Matching a desired longitudinal speed of sound within crystals that contain iron

This search goes through 10 crystals that contain iron to find a longitudinal speed of sound of 5.641 km/s within 0.100 km/s. The calculations use PET-OMat-S in UPET, one candidate at a time. Previous calculations give the mean nearest-neighbour distance of all candidates. They are shown in the following table.

```
candidate      structure  mean nearest-neighbour distance (Å)
Fe2Ni3Pd3             Pm                                 2.54
ZrFe2Sn          Heusler                                 2.70
FeCoPd2             Pmmm                                 2.67
Fe2N3              P-3m1                                 1.70
VFeP        half-Heusler                                 2.31
FeCo3Ni4B4          Amm2                                 2.11
AlFe5Si4          P4/mmm                                 2.37
YFe2ReSi2           Cmmm                                 2.50
MnFe2NiB2           Fmm2                                 2.15
MnFe2Pt3            P2/m                                 2.65
```

Earlier results for crystals that contain iron show that those with a larger mean nearest-neighbour distance mostly have a lower longitudinal speed of sound. This guides the choice among the candidates.

Candidate 1 is MnFe2NiB2. Its longitudinal speed of sound is 7.169 km/s.

The value lies above the target. The next choice is YFe2ReSi2, with a larger mean nearest-neighbour distance of 2.50 Å. It gives 5.629 km/s.

This crystal meets the target within the tolerance. The search is complete.